This section looks at the volume per atom of TaSi4C5 (P3m1). We look for the biaxial strain in the (0001) plane where it equals 11.44 Å³, within 0.03 Å³. All runs use r2SCAN in VASP. Only the following settings are possible for the runs: -1.5, -0.75, 0, +0.75 and +1.5 %.

The first result, at 0 %, is 11.14 Å³.

The value so far is too low. We know that stretching a crystal usually gives it more volume. So the next run used +1.5 %. It gave 11.42 Å³.

This result is within the tolerance. The search took two runs in total.